## Screening crystals that contain lead for a target minimum direct gap

The aim here is to find which of 11 crystals that contain lead has a minimum direct gap of 3.59 eV within 0.10 eV, calculating the minimum direct gap with r2SCAN in VASP for one candidate at a time.

Earlier calculations give the mean nearest-neighbour distance of every candidate, and these values are collected in the following table.

```
candidate           mean nearest-neighbour distance (Å)
Cs2PbSe3 (C2/m)                                    2.94
Ta2Pb3O8 (C2)                                      1.99
SnPb2S3 (I4/mmm)                                   2.92
Mg3Zn2Pb3S8 (C2/m)                                 2.59
Sr2SnPbO6 (Fm-3m)                                  2.22
Ga2PbTe4 (Cccm)                                    2.75
Cd4Pb2Se3S3 (P3m1)                                 2.64
Ti2SnPb3O9 (P4mm)                                  2.06
SnPb2Te2Se (P-3m1)                                 3.15
CaZr2PbO6 (P4/mmm)                                 2.23
Zr2TiPb3O9 (Cmmm)                                  2.12
```

For crystals that contain lead, previous results indicate that the minimum direct gap is mostly smaller when the mean nearest-neighbour distance is larger, and the search made use of this.

1. The first candidate is Cd4Pb2Se3S3, whose minimum direct gap comes out as 1.67 eV.
2. As the result falls short of the target, Ta2Pb3O8, with a smaller mean nearest-neighbour distance of 1.99 Å, is calculated next and gives 3.62 eV.

This crystal meets the target within the tolerance and ends the search.